This exercise finds the biaxial strain in the (0001) plane giving MnFeTe2 (P-3m1) a strain normal to the plane of 0.406 %, within 0.080 %. All runs are PBEsol calculations in VASP 6.6.1. The calculations can be set up for the following settings and no others: -1, -0.5, +0.5 and +1 %.

Starting at -1 % gives 0.827 %.

The value so far is too high. Since a crystal that is stretched in a plane usually gets thinner across it, the next run uses -0.5 %. It gives 0.397 %.

The value is close enough to the target, so the search ends after two runs.

An interpolation between the runs places exactly 0.406 % at about -0.510 %.